## Screening crystals of three elements by effective electron mass: a guide for beginners

Our question is which of 11 crystals of three elements has an effective electron mass of 0.469 mₑ, allowing a tolerance of 0.020 mₑ. We calculate the effective electron mass with LDA in VASP 6.6.1, one candidate after another. The band gap of each candidate is already known from earlier calculations, and the table below lists it.

```
candidate	structure	band gap (eV)
Ba2I2O	Ibam	2.59
KNa5S6	Amm2	0.66
Th2TeN2	I4/mmm	1.46
MgZn4S5	R3m	2.20
AlIn3O6	R-3	1.86
NaLi5Cl6	C2/m	6.17
NaTlF4	R-3m	2.65
Sn3Se2S4	P3m1	0.70
LaAlO3	R-3c	3.90
LiTaO3	C2/m	3.98
MoAsBr	R3m	0.40
```

Earlier work on crystals of three elements shows a trend that helps here, since a larger band gap tends to come with a larger effective electron mass. Following this trend, we can pick the next candidate more sensibly. We begin with KNa5S6, whose effective electron mass comes out as 0.337 mₑ. To bring the value up toward the target, we pick a crystal with a larger band gap, namely Th2TeN2 with 1.46 eV. It yields 0.467 mₑ. So this is the crystal we were looking for, with a result close enough to 0.469 mₑ. The search took two runs.